The aim is to set the thickness of a film with (110) faces so that LiAgF2 (I-42d) reaches an electron affinity of 3.483 eV, to within 0.040 eV. Calculations with PBE in Quantum ESPRESSO are used for this. Bear in mind that the runs are limited to 3.7, 5.5, 7.3 and 9.2 Å.

A first calculation at 9.2 Å gives 4.359 eV. The first setting was the outermost one available. Its value was too high. So the remaining choices all lie on one side. We try 7.3 Å next and obtain 4.185 eV. Right direction, too small a step. The next run is at 5.5 Å, further on, and gives 3.875 eV. The value moved towards the target but did not reach it. So we carry on to 3.7 Å. It gives 3.476 eV. That is close enough to 3.483 eV. The search stops after four runs.